Which of 9 crystals that contain arsenic has a longitudinal speed of sound of 3.576 km/s, within 0.080 km/s? The longitudinal speed of sound is calculated with PET-MAD-S 1.6 in UPET 0.3.1, one candidate at a time. From earlier calculations, the candidates have the following volumes per atom:

```
candidate	structure	volume per atom (Å³)
GaInAs2	P-4m2	25.6
In6Sb5As	Cm	33.8
Al2Ga4As3N3	P3m1	16.3
In4As2PN	R3m	24.2
CdSiAs2	I-42d	24.0
Al3Ga2AsP4	Cm	20.9
Ga2In4Sb3As2P	C2	28.9
Ca3AsBr3	Pm-3m	29.7
GaInAsN	R3m	19.0
```

Earlier results for crystals that contain arsenic show that those with a larger volume per atom mostly have a lower longitudinal speed of sound. This guides the choice of the next candidate. First comes CdSiAs2, whose longitudinal speed of sound is 4.660 km/s. The result is too high. With a larger volume per atom of 29.7 Å³, Ca3AsBr3 is next and gives 4.457 km/s. Too high, so we move to a larger volume per atom. For In6Sb5As, with 33.8 Å³, the result is 3.609 km/s. This is the crystal sought. It was found after three runs.